Matching a desired density of states near the Fermi level within a set of crystals that contain barium

The question here is which of 11 crystals that contain barium has a density of states near the Fermi level of 0.290 states/eV per atom, to within 0.020 states/eV per atom. I calculated the density of states near the Fermi level of the candidates one after another with PBEsol, using GPAW 26.7.0. The crystal structures were relaxed beforehand with PBE. The following table lists the mean atomic mass, already known for every candidate.

| candidate | structure | mean atomic mass (u) |
|---|---|---|
| BaPd2As2 | I4/mmm | 100 |
| BaZrO2 | R3m | 65 |
| Ba2Sb | I4/mmm | 132 |
| BaRu2As2 | I4/mmm | 98 |
| Ba2NbRuO6 | P4/mmm | 56 |
| BaSrFeBiSe6 | F-43m | 96 |
| Cs2BaTiS4 | P-3m1 | 72 |
| BaSrHfTaO6 | F-43m | 68 |
| Ba2RuSnO6 | Fm-3m | 59 |
| BaIn4Si3 | P4/mmm | 85 |
| BaAl2SnO6 | P4/mmm | 41 |

For crystals that contain barium, previous results indicate that the density of states near the Fermi level is mostly higher when the mean atomic mass is higher. This guided my selection. The first candidate was Ba2RuSnO6, for which I obtained a density of states near the Fermi level of 0.474 states/eV per atom. This is too high, so I turned to a crystal with a lower mean atomic mass: BaAl2SnO6, whose mean atomic mass is 41 u. It gave 0.256 states/eV per atom. The result lies below the target, which calls for a higher mean atomic mass. I took Ba2NbRuO6, at 56 u, and its calculation gave 0.310 states/eV per atom. With this result inside the tolerance, I identified this crystal as the one sought.